The goal is a volume per atom of 9.62 Å³ for AlB2PN2 (I-4m2), give or take 0.03 Å³. The question is what biaxial strain in the (001) plane gets there. We use PBE calculations in VASP 6.6.1 to find out. Runs were possible at a fixed set of settings only. These were -2.4, -1.2, 0, +1.2 and +2.4 %.

The search begins at -1.2 %, with a result of 9.31 Å³. It is known that stretching a crystal usually gives it more volume. With the value too low, the search turns to 0 %. The result there is 9.46 Å³. A linear estimate puts the target at roughly +1.3 %. We try +1.2 %, the nearest setting, and get 9.62 Å³. That meets the target of 9.62 Å³, so the search is over.